Task: find which of 8 crystals that contain zirconium has a bulk modulus of 226.72 GPa, within 5.00 GPa. The bulk modulus is calculated for one candidate at a time, with SevenNet-0 in SevenNet.

Volume per atom for each candidate, known from earlier calculations:

| candidate | structure | volume per atom (Å³) |
|---|---|---|
| Zr2Cr2SiC3 | P3m1 | 12.08 |
| Zr2HfTi3N6 | C2/m | 10.89 |
| ZrGeO4 | P2_12_12 | 11.23 |
| BaSrZr2O6 | Fm-3m | 15.10 |
| Zr2Ti2VN5 | R-3m | 10.63 |
| ZrHf5C2 | C2 | 18.91 |
| Zr2HfNbO8 | C222 | 14.44 |
| ZrHfNbN3 | P3m1 | 11.70 |

The choice follows a trend seen in earlier results. For crystals that contain zirconium, those with a larger volume per atom mostly have a lower bulk modulus.

We start with ZrGeO4. Result: 183.97 GPa. Below target. Next candidate: Zr2Ti2VN5, whose volume per atom is smaller at 10.63 Å³. Result: 224.18 GPa. This is the crystal in question, and the search is done.